Which of 13 crystals that contain oxygen reaches a band gap of 4.4 eV, within 0.2 eV? HSE06@PBE calculations in GPAW test one candidate at a time. The structures were relaxed beforehand with PBE+D3(BJ), a different method.

Each candidate's mean atomic mass is known beforehand and listed below.

```
candidate          mean atomic mass (u)
HfO2 (CdI2 type)                  70.16
CdBiBrO2 (P2_1/m)                 86.66
MgSnO3 (P4mm)                     38.20
ZrGe2SnO8 (Pmm2)                  40.27
LiInO2 (P4/nmm)                   38.44
ZnPb3O4 (P4mm)                    93.87
Nb2O5 (Pbam)                      37.97
ZnSnO2 (Pm)                       54.02
Si2CO2 (I-4m2)                    20.04
BiIO (P4/nmm)                    117.29
CdPbO2 (P2_1/m)                   87.90
MoSnTeO8 (P3m1)                   42.75
Si3As2O9 (P6_3/m)                 27.01
```

Among crystals that contain oxygen, those whose mean atomic mass is higher have mostly shown a smaller band gap in earlier results. The search uses this as a guide.

1. First up is ZnPb3O4, at 2.3 eV.
2. Since the result falls short of the target, the next candidate is chosen with a lower mean atomic mass. This is ZnSnO2, with a mean atomic mass of 54.02 u, and its calculation yields 0.9 eV.
3. ZnSnO2 breaks the rule of thumb and moves away from the target. Since mean atomic mass is not all that counts, the search goes on. Since the result falls short of the target, the next candidate is chosen with a lower mean atomic mass. This is Si3As2O9, with a mean atomic mass of 27.01 u, and its calculation yields 6.4 eV.
4. A straight line through the two latest results reaches the target at a mean atomic mass of about 36.83 u. Next is Nb2O5, the closest left at 37.97 u, giving 4.5 eV.

This crystal is the one the search was looking for.